This section shows how to search a set of 11 crystals with the Heusler structure for a minimum optical phonon frequency of 123 cm⁻¹, within 5 cm⁻¹. The minimum optical phonon frequency of each candidate is calculated in turn with HSE06 in the unnamed plane-wave code.

We start from earlier calculations, which provide the bulk modulus of each candidate. The following table summarizes them.

| candidate | bulk modulus (GPa) |
|---|---|
| Al2CoNi | 151.6 |
| Al2CuIr | 182.8 |
| V2FeMo | 248.8 |
| V2FeW | 251.6 |
| FeCo2Pb | 105.1 |
| Al2NiPt | 187.0 |
| MgScCu2 | 78.5 |
| Ta2IrW | 282.9 |
| Al2NiAg | 136.1 |
| Al2NiCu | 148.2 |
| TaW2Mo | 286.1 |

To choose among the candidates, we can draw on earlier results for crystals with the Heusler structure. In these, crystals with a higher bulk modulus mostly have a higher minimum optical phonon frequency.

The first candidate is V2FeMo, with a calculated minimum optical phonon frequency of 237 cm⁻¹. Since the value is too high, the next candidate should have a lower bulk modulus. We take FeCo2Pb (105.1 GPa) and find 124 cm⁻¹. Its value matches the target of 123 cm⁻¹ within the tolerance, so this crystal is the one we sought.